## Finding a target electron affinity among films that contain phosphorus

Which of 17 films that contain phosphorus has an electron affinity of 3.531 eV, within 0.060 eV? We calculate the electron affinity with PBE in ABINIT 10.8.3, one candidate at a time.

The table lists the band gap of every candidate, taken from earlier calculations.

| candidate | crystal structure | film | band gap (eV) |
|---|---|---|---|
| GaP(110) | zinc blende | 7.8 Å | 1.3 |
| AlGaInP3(11-20) | P3m1 | 8.0 Å | 1.4 |
| In3SbP2(100) | Imm2 | 8.7 Å | 1.0 |
| GaAlP2(11-20) | R3m | 5.8 Å | 0.6 |
| Al2Ga3P5(11-20) | R3m | 3.9 Å | 2.0 |
| In2AsP(11-20) | P3m1 | 4.3 Å | 1.9 |
| LiPN2(110) | I-42d | 9.7 Å | 2.9 |
| AlB2P3(110) | Cmc2_1 | 10.3 Å | 1.0 |
| Al5AsP4(11-20) | R3m | 7.8 Å | 1.3 |
| B4AsPN2(11-20) | R3m | 5.9 Å | 0.9 |
| AlGa2P3(11-20) | P3m1 | 3.9 Å | 2.0 |
| AlGaPN(11-20) | R3m | 3.5 Å | 2.4 |
| InP(110) | zinc blende | 10.5 Å | 1.1 |
| Ga2SbP(11-20) | P3m1 | 4.1 Å | 1.6 |
| Al2Ga2AsP3(010) | Cm | 3.9 Å | 2.0 |
| Al4GaP5(11-20) | R3m | 7.8 Å | 1.4 |
| BP(110) | zinc blende | 20.9 Å | 0.4 |

Earlier results for films that contain phosphorus show that those with a larger band gap mostly have a smaller electron affinity. We use this to guide the choice. The first candidate is Ga2SbP(11-20). It gives 3.771 eV. Too high. A larger band gap should help, so we try In2AsP(11-20) (1.9 eV) and get 3.522 eV. That value matches the target, 3.531 eV, and the search ends after two runs.